Using SevenNet-0 in SevenNet, we calculate the Young's modulus of 10 crystals of space group I4/mmm that contain silver one by one until a value of 37.67 GPa, within 2.00 GPa, turns up. We start from the mean nearest-neighbour distance of each candidate, known from earlier calculations:

```
candidate  mean nearest-neighbour distance (Å)
NiCu2Ag                                   2.63
LiAgS                                     2.40
Cd4Ag5                                    2.93
Ag5Au4                                    2.93
In2CdAg5                                  3.00
MnAl4Ag                                   2.55
Ag5Hg4                                    2.97
Mg2Ag                                     2.88
LiAgO                                     2.02
Cu4Ag5                                    2.64
```

Among crystals of space group I4/mmm that contain silver, a larger mean nearest-neighbour distance has mostly gone with a lower Young's modulus in earlier results, and this guides which candidate we try.

First up is Mg2Ag, which gives 41.99 GPa. The last value is too high. A larger mean nearest-neighbour distance points to Cd4Ag5, at 2.93 Å, which gives 37.13 GPa. That matches the target within the tolerance. This crystal is the one we were looking for.